Setting the density of RhRu5 (C2/m) by variation of biaxial strain in the (001) plane

The aim was to find the biaxial strain in the (001) plane at which the density of RhRu5 (C2/m) reached 12.25 g/cm³, within 0.02 g/cm³. This was determined by calculations with PBEsol in GPAW 26.7.0. Runs were possible only at the following settings: 0, +0.8, +1.6 and +2.4 %.

At +2.4 %, the initial calculation yielded 12.12 g/cm³. The current value was too low, and because stretching a crystal usually lowers its density, the search turned to the side this implied. At +1.6 % the result was 12.26 g/cm³. The value was within the tolerance, so the search concluded after two runs.